## Which of the crystals that contain zirconium has the refractive index I need

The question is which of 13 crystals that contain zirconium has a refractive index of 2.9, within 0.1. I calculated candidates one at a time using PBEsol in VASP.

From earlier calculations I have the minimum direct gap for every candidate:

| candidate | structure | minimum direct gap (eV) |
|---|---|---|
| ZrHfO4 | P2_1/c | 3.676 |
| Ca2ZrHfO6 | P4/mmm | 3.695 |
| ZrHfSi2O8 | I-4 | 4.521 |
| ZrTiO4 | R-3m | 1.829 |
| ZrHfO4 | P4/mmm | 3.356 |
| ZrHfO4 | Pmmn | 4.183 |
| ZrSi5N8 | F-43m | 3.420 |
| BaCaZrTiO6 | F-43m | 2.373 |
| ZrTiPb2O6 | R3m | 2.708 |
| Zr3Sn3N8 | R-3m | 1.757 |
| ZrSi3C4 | Amm2 | 1.530 |
| BaSrZrTiO6 | F-43m | 2.356 |
| ZrHfTi2O8 | P422 | 3.007 |

For crystals that contain zirconium, earlier results point to a pattern: a larger minimum direct gap usually comes with a lower refractive index. That is what I went by here. I began with ZrHfO4 (Pmmn) and got 2.3. Below the target, so I went to a smaller minimum direct gap. BaCaZrTiO6 (2.373 eV) gives 2.4. To bring the value up I chose ZrSi3C4, with a smaller minimum direct gap (1.530 eV). It gives 3.3. The linear estimate from the last two points gives a minimum direct gap of about 1.905 eV. Of the remaining crystals, ZrTiO4 comes closest at 1.829 eV, with 2.8. That is close enough to 2.9, so the search ends with this crystal.